Calculations with r2SCAN in the unnamed code are used to find the pressure at which TiN (rock salt) has a density of 5.475 g/cm³, within 0.005 g/cm³. Calculations can be performed at 0, 1.5, 3, 4.5 and 6 GPa only.

The first run, at 4.5 GPa, gives 5.501 g/cm³. The current value is too high. Since pressure raises the density, the next run uses 1.5 GPa, which gives 5.448 g/cm³. Drawing a straight line through the last two results puts the target near 3.0 GPa. The next run uses 3 GPa and gives 5.475 g/cm³. This value is close enough to the target, and the search stops here.